Using r2SCAN in the unnamed plane-wave code, I look for the biaxial strain in the (001) plane at which ThReB4 (Cmmm) reaches a volume per atom of 11.481 Å³, within 0.020 Å³. I can run calculations only at the following settings: -1, 0, +1 and +2 %.

At +1 %, the result is 11.310 Å³. My current result is too low, and stretching a crystal usually gives it more volume. I therefore chose +2 % and obtained 11.469 Å³. This result lies within the tolerance of the target, and I stop after two runs.